Which of 10 single layers has an electron affinity of 4.60 eV, within 0.07 eV? The electron affinity is calculated for one candidate at a time with HSE06 in VASP 6.6.1. The structures used here had first been relaxed with PBE. The table lists the band gap of every candidate, taken from earlier calculations.

```
candidate   band gap (eV)
GeBrN                 2.6
HfSn3Se2S6            1.4
SnBrN                 2.3
MgCdI4                3.3
SnI2                  2.7
SrGeO2                2.9
AsI3                  2.9
CaCdCl4               5.5
Hf2TiSeS5             1.2
ZrSe2                 1.2
```

For single layers, previous calculations show a trend: as the band gap rises, the electron affinity mostly falls. A larger band gap therefore suggests a smaller electron affinity.

We begin with SnI2. Its electron affinity comes out as 3.78 eV. Since the value falls short of the target, SnBrN follows, with a smaller band gap of 2.3 eV. It yields 4.77 eV. A straight line through the last two results puts the target at a band gap of about 2.4 eV. Of the remaining candidates, GeBrN comes nearest, with 2.6 eV, and it gives 4.64 eV. The search stops here, since this crystal meets the requirement. It took three runs.